**Picking one of the crystals that contain platinum by its maximum zone-centre phonon frequency without LO shift**

Task: which of 11 crystals that contain platinum has a maximum zone-centre phonon frequency without LO shift of 251 cm⁻¹, within 7 cm⁻¹? We calculate the maximum zone-centre phonon frequency without LO shift with MACE-MPA-0 in MACE, one candidate at a time. We already know the mean nearest-neighbour distance of every candidate from earlier calculations:

```
candidate       structure  mean nearest-neighbour distance (Å)
NiPtRu2Ge4             Pm                                2.454
NiPd4Pt3Si8            Pm                                2.416
Al4CoPtRh2         P4/mmm                                2.563
FeCo2Pt              Pmmm                                2.505
Ce2CdPt2Pb             Cm                                2.852
Pt7Rh              P4/mmm                                2.739
Cu5Pt               P-3m1                                2.566
Pt4GePb             P-6m2                                2.674
PtPbTeS               R3m                                2.738
ZnAlPt       half-Heusler                                2.576
Pt2Ru3              P-3m1                                2.559
```

Which candidate comes next? For crystals that contain platinum, earlier results help. A larger mean nearest-neighbour distance there mostly means a lower maximum zone-centre phonon frequency without LO shift.

1. First we calculate Pt4GePb. Its maximum zone-centre phonon frequency without LO shift is 168 cm⁻¹.
2. The value is below the target. So the next crystal should have a smaller mean nearest-neighbour distance. Pt2Ru3 has 2.559 Å, and it gives 212 cm⁻¹.
3. We draw a straight line through the last two results. It points to a mean nearest-neighbour distance of about 2.457 Å. The closest remaining crystal is NiPtRu2Ge4 (2.454 Å). Its result is 255 cm⁻¹.

So this crystal is the one we wanted. We stop.